The question here was which of the 11 films with (100) faces reaches an ionisation energy of 5.557 eV to within 0.200 eV. I used PBE in VASP and calculated the candidates one after the other. The table below lists the mean nearest-neighbour distance of each candidate, taken from earlier calculations.

| candidate | crystal structure | film | mean nearest-neighbour distance (Å) |
|---|---|---|---|
| Cu3I2Br(100) | Imm2 | 4.2 Å | 2.45 |
| Ga4InP5(100) | Imm2 | 5.9 Å | 2.38 |
| SnPbTeS(100) | Pmmn | 4.4 Å | 2.75 |
| Cd3Br4F2(100) | I4/mmm | 16.2 Å | 2.46 |
| MgSiO3(100) | C2/m | 12.6 Å | 1.72 |
| KMgSb(100) | P4/nmm | 4.8 Å | 3.01 |
| Cs3Na6B3Se2O7(100) | – | 9 Å, Se at the surface | 1.99 |
| SiO2(100) | P4_2/mnm | 6.4 Å | 1.74 |
| ZrO2(100) | P4_2/nmc | 3.6 Å | 2.00 |
| Ga2AsP(100) | C2/m | 19.7 Å | 2.39 |
| GaAlN2(100) | Pca2_1 | 8.2 Å | 1.85 |

Since earlier results for films with (100) faces show that a larger mean nearest-neighbour distance mostly means a lower ionisation energy, I used the mean nearest-neighbour distance to decide where to look next.

For Cu3I2Br(100), the first candidate, I got an ionisation energy of 4.676 eV. The value was too low. I therefore picked Ga2AsP(100), with a smaller mean nearest-neighbour distance of 2.39 Å, and got 4.494 eV. For Ga2AsP(100), the value went in the wrong direction, which shows that the mean nearest-neighbour distance alone does not decide the result. I kept on with the search. Because the result was too low, I looked for a smaller mean nearest-neighbour distance and chose ZrO2(100) at 2.00 Å. I got 6.236 eV. This was too high, so I chose a crystal with a larger mean nearest-neighbour distance next: Ga4InP5(100), whose mean nearest-neighbour distance is 2.38 Å. It gave 5.378 eV. I took this crystal as the answer, having made four runs.